# Finding the pressure at which Ga2TeS (P4/mmm) reaches a target lattice parameter c

The task is to find the pressure at which Ga2TeS (P4/mmm) has a lattice parameter c of 5.4815 Å, to within 0.0050 Å. Calculations with PBEsol, performed in ABINIT 10.8.3, provide the answer. Runs are available at 0, 1, 2 and 4 GPa and at no other settings.

The first run, at 0 GPa, gives 5.5307 Å.

The value obtained so far is too high. Since pressure usually shortens the lattice parameters, the next run uses 2 GPa, which gives 5.4791 Å.

With this value the target of 5.4815 Å is met within the tolerance, and the search is finished.

If one interpolates between the runs, the value 5.4815 Å itself corresponds to a setting of about 1.91 GPa.